## Identifying a crystal with a prescribed density among crystals that contain manganese

We searched among 9 crystals that contain manganese for one with a density of 5.94 g/cm³, within 0.20 g/cm³, calculating the density with r2SCAN in VASP 6.6.1 for one candidate at a time.

The table below gives the known mean atomic mass for every candidate.

| candidate | structure | mean atomic mass (u) |
|---|---|---|
| MnNi2 | CdI2 type | 57 |
| V2Mn2O7 | C2/m | 29 |
| CaMgMn3O8 | Cm | 27 |
| Mn4AsC2Cl | P-6m2 | 44 |
| Mn2AlB2 | Cmmm | 32 |
| MnPt3 | Cu3Au type | 160 |
| MnPtO2 | R-3m | 71 |
| Rb2MnF6 | Fm-3m | 38 |
| Mn3TeO6 | R-3 | 39 |

The choice of candidates was guided by earlier results for crystals that contain manganese, in which a higher mean atomic mass mostly goes together with a higher density.

For the first candidate, MnNi2, we obtain a density of 9.19 g/cm³. The value exceeds the target, and we therefore selected CaMgMn3O8, whose mean atomic mass of 27 u is lower. Its calculation gives 4.22 g/cm³. Going by a linear estimate through the last two results, the target lies at a mean atomic mass near 37 u. Among the remaining crystals, Rb2MnF6 is closest with 38 u, and it gives 3.74 g/cm³. The value for Rb2MnF6 departs further from the target, against the expected trend, so the mean atomic mass evidently does not determine the outcome on its own. We nevertheless continued the search. As the value lies below the target, the search continued with Mn4AsC2Cl, which has a higher mean atomic mass of 44 u and gives 6.03 g/cm³. Its value matches the target of 5.94 g/cm³ within the tolerance, so this is the crystal that was sought.